This search finds the biaxial strain in the (001) plane for which the density of NbH (I4/mmm) equals 7.975 g/cm³ within 0.009 g/cm³. Calculations: PBEsol, VASP. The available settings are -1.5, -0.75, 0, +0.75 and +1.5 %. No other settings can be run.

A first calculation at 0 % returns 7.929 g/cm³. The value so far is too low. Since stretching a crystal usually lowers its density, the next setting is −1.5 %. It gives 7.998 g/cm³. From the last two runs, a straight line hits the target at roughly −1.00 %. At −0.75 %, the closest setting, the result is 7.969 g/cm³. This is within the tolerance, so the search ends.